The aim was a volume per atom of 13.24 Å³ for BaTiO3 (P6_3/mmc), within 0.03 Å³, by varying the biaxial strain in the (0001) plane. Calculations used MACE-MPA-0 in MACE. Only -3, -2, -1 and 0 % are available as settings for the runs.

Starting at 0 %, we obtain 13.62 Å³. It is known that stretching a crystal usually gives it more volume. The result so far was too high, so the next setting was -1 %. This gave 13.42 Å³. A straight line through the last two runs reaches the target at about -1.9 %. The nearest available setting is -2 %, which gives 13.22 Å³. This lies within the tolerance, which ends the search after three runs.